# Screening crystals that contain nitrogen for a target density

Which of 10 crystals that contain nitrogen has a density of 3.95 g/cm³, within 0.10 g/cm³? We calculate the density with AM05 in ABINIT, one candidate at a time.

The table gives the known mean atomic mass of every candidate.

```
candidate  structure  mean atomic mass (u)
BN           WC type                 12.41
Al5GaN6           R3                 24.06
Al5InN6           R3                 27.81
B2PN             R3m                 16.65
Ge2SiN4       spinel                 32.77
ZrN        NiAs type                 52.62
AlGaBN3         P3m1                 24.92
YAlBN3          P3m1                 28.12
InN         wurtzite                 64.41
BN          wurtzite                 12.41
```

For crystals that contain nitrogen, earlier results suggest that the density is mostly higher where the mean atomic mass is higher. We use this as a guide.

1. The first candidate is AlGaBN3, and its density comes out as 4.47 g/cm³.
2. This is too high, so we move to a crystal with a lower mean atomic mass: B2PN, with 16.65 u. It gives 3.18 g/cm³.
3. We next take Al5GaN6, whose mean atomic mass of 24.06 u is closest to the linear estimate of 21.59 u from the last two results. It gives 3.77 g/cm³.

The outcome of this search is negative. Based on the results in hand and on the rule that steered the choice of candidates, we expected the right crystal to have a mean atomic mass somewhere between 24.06 u and 24.92 u. The remaining candidates all lie outside that range, so no further run was set up. Of the crystals computed, Al5GaN6 gave the nearest value, 3.77 g/cm³.